The question: at which pressure does the maximum zone-centre phonon frequency without LO shift of Cs2IF (R-3m) reach 173 cm⁻¹, within 3 cm⁻¹? Calculations with PBE in Quantum ESPRESSO answer it. Runs are available only at 0, 1.5, 3, 4.5 and 6 GPa.

The first run, at 0 GPa, gives 128 cm⁻¹. The search starts at the edge of the range of settings. That first value is already too low. So every remaining candidate lies on one side. Next comes 3 GPa. The result is 159 cm⁻¹. By a linear estimate, the target lies at about 4.4 GPa. The nearest setting available is 4.5 GPa, which yields 172 cm⁻¹. That result is close enough to the target of 173 cm⁻¹. The search stops here.